The question is which of 14 crystals that contain selenium has a band gap of 1.531 eV, within 0.100 eV. The band gap is calculated with HSE06@PBE in GPAW, for one candidate at a time. The geometry of each crystal was relaxed beforehand, using PBEsol.

The candidates and their known values of mean atomic mass are shown below.

```
candidate	structure	mean atomic mass (u)
LaInTeSe	R3m	115
Zn6Cd2SeS7	P3m1	58
Mg7PbTe2Se6	Amm2	69
LiInSe2	I-42d	70
Cd3PbTe2Se2	Cm	120
Sn2PbTe2Se	P3m1	130
K2Se3	Cmc2_1	63
Ge3TeSeS	I4mm	76
Mg3Cd3SeS5	Cm	54
Li2Se	antifluorite	31
Na2In2Se3S	Cm	68
Zn2TeSe	P2	84
Mg3Cd3Te5Se	Cm	94
Zr3HfSe8	P-43m	90
```

The choice is guided by earlier results. For crystals that contain selenium, those with a higher mean atomic mass mostly show a smaller band gap.

The search begins with Li2Se, which gives 3.785 eV. This is too high. So the next candidate should have a higher mean atomic mass. It is Mg3Cd3Te5Se, with a mean atomic mass of 94 u. It gives 2.224 eV. By a linear estimate, the target needs a mean atomic mass of about 122 u. Among the remaining crystals, Cd3PbTe2Se2 is closest (120 u). It gives 1.433 eV. This is the crystal that was looked for. The search ends here.